For LiLu4AlSe8 (F-43m), I'm looking for the biaxial strain in the (110) plane that gives a strain normal to the plane of 0.955 % ± 0.200 %, using PET-MAD-S 1.6 in UPET. Calculations were possible at -2.4, -1.2, +1.2 and +2.4 %, and at no other settings.

The first calculation, at -2.4 %, gives 2.236 %. A crystal that is stretched in a plane usually gets thinner across it. Given that the value is too high, +1.2 % is the sensible next setting, and it gives -0.959 %. A linear estimate gives about -1.0 %. The closest available setting is -1.2 %, with 1.059 %. Close enough to the target of 0.955 %. Done after three runs.